**The pressure at which In4As2PN (P-42m) reaches a target mean nearest-neighbour distance**

The mean nearest-neighbour distance of In4As2PN (P-42m) is to be brought to 2.3704 Å, within 0.0010 Å, by adjusting the pressure. Each setting is calculated with PBEsol using Quantum ESPRESSO 7.5. Calculations are available only at the following settings: 0, 0.5, 1 and 2 GPa.

The first run, at 2 GPa, gives 2.3486 Å.

Because pressure usually brings the atoms closer together, a value that is too low points the search towards 1 GPa, where the result is 2.3589 Å.

A linear estimate based on the last two runs gives about -0.12 GPa. Taking the nearest available setting, 0 GPa, the result is 2.3698 Å.

This is within the tolerance, and the search ends after three runs.